Picking a crystal from crystals that contain tin by its band gap

This page records a search among 13 crystals that contain tin for a band gap of 0.920 eV (tolerance 0.090 eV). Calculations were done one by one with HSE06 in VASP. The crystal structures were relaxed with r2SCAN+rVV10 before these calculations. I had the mean atomic mass for every candidate beforehand. Here it is:

```
candidate,mean atomic mass (u)
SnO (Pbcm),67
Zn2CdSn3O6 (P4mm),58
GeSnS4 (P-3m1),53
TaSn2BiO6 (Pmm2),72
BaSnBr2O2 (P4mm),75
Sn8TeO7 (Cm),74
Sn2CS2 (I4/mmm),63
TaSn2Se4S2 (P3m1),89
Si3SnO6 (R-3),30
SnS (rock salt),75
Zn2GeSn3O6 (P4mm),55
Sn2TeSe3 (P3m1),100
TiSn3SeS7 (P3m1),59
```

Among crystals that contain tin, a higher mean atomic mass has mostly gone with a smaller band gap in earlier results, so I let that guide which candidate to try. First candidate: Si3SnO6, with 1.991 eV. Too high. I moved to GeSnS4, whose mean atomic mass is higher at 53 u, and got 1.474 eV. To bring the value down I chose Sn2CS2, with a higher mean atomic mass (63 u). It gives 0.000 eV. Linear estimate: mean atomic mass of about 57 u. Nearest candidate left: Zn2CdSn3O6 (58 u), result 0.902 eV. That is close enough to 0.920 eV, so the search ends with this crystal.